Using LDA in SIESTA 5.4.2, we searched for the biaxial strain in the (0001) plane that brings the band gap of AlGaIn2N4 (P3m1) to 0.613 eV, with a tolerance of 0.005 eV. Structural relaxation had already been carried out with PBEsol before these values were calculated. The calculations could only be carried out at -1.6, -0.8, 0, +0.8 and +1.6 %, so the answer has to be read from these settings.

At +0.8 %, the first calculation returned 0.635 eV. That was higher than wanted, but one run could not show which way to go, so we probed at 0 % as well and found 0.614 eV. That is close enough to the target of 0.613 eV, and no further runs were needed.